At which strain along [010] under uniaxial stress does SiC (Imm2) reach a band gap of 0.54 eV, within 0.01 eV? I worked this out with GLLB-SC calculations in GPAW. Relaxation of the structures was done earlier, with PBEsol. Keep in mind that the calculations can only be done at -1.5, -0.75, 0, +0.75 and +1.5 %.

First I tried -1.5 % and got 0.66 eV.

After the first result came back too high at an end of the range, the search could only go one way. -0.75 % was next in line and returned 0.62 eV.

Going by a straight line through the last two points, about +0.75 % should hit the target. The nearest setting, +0.75 %, gave 0.56 eV.

Drawing a straight line through the last two results puts the target near +1.25 %, so I went to the closest setting, +1.5 %, and got 0.54 eV.

That was close enough, so the search ended after four runs.